The target is an ionisation energy of 5.4 eV, within 0.1 eV, among 8 films with (110) faces. We evaluate the candidates singly with PBEsol in VASP. Before these calculations, we relax the crystal structures with LDA. Earlier calculations give the band gap of each candidate, as the table lists.

```
candidate	crystal structure	film	band gap (eV)
ZrO2(110)	I4_1/amd	7.0 Å	3.334
AlAgTe2(110)	I-42d	6.6 Å	0.602
RbKCl2(110)	P4/mmm	6.3 Å	4.904
Zn2Ge2As3P(110)	–	8 Å, P at the surface	0.396
SrF2(110)	fluorite	10.0 Å	5.611
TiO2(110)	rutile	12.9 Å	2.082
ZnGeAs2(110)	–	8 Å, As at the surface	0.318
GaAs(110)	Pa-3	12.2 Å	0.214
```

The choice follows a trend in earlier results for films with (110) faces: a larger band gap usually comes with a higher ionisation energy.

For ZnGeAs2(110), the first candidate, we obtain an ionisation energy of 4.9 eV. Since the value lies below the target, we choose a larger band gap and calculate AlAgTe2(110) (0.602 eV), which gives 5.4 eV. That meets the target of 5.4 eV: AlAgTe2(110) gives 5.4 eV, after two runs in total.